Runs in Quantum ESPRESSO with PBEsol are used to find the pressure at which the minimum direct gap of CaClF (P4/nmm) comes to 5.35 eV, to within 0.01 eV. The choice is restricted to 0, 2, 4 and 6 GPa.

At 0 GPa, the first calculation gives 5.52 eV. The first run used the setting at one end of the range, and its value was too high. Only settings on one side remain, so 4 GPa is next. It gives 5.41 eV.

Drawing a straight line through the last two results puts the target near 6.2 GPa. At 6 GPa, the nearest available, the value is 5.35 eV. That meets the target of 5.35 eV within the tolerance, so no further runs are needed.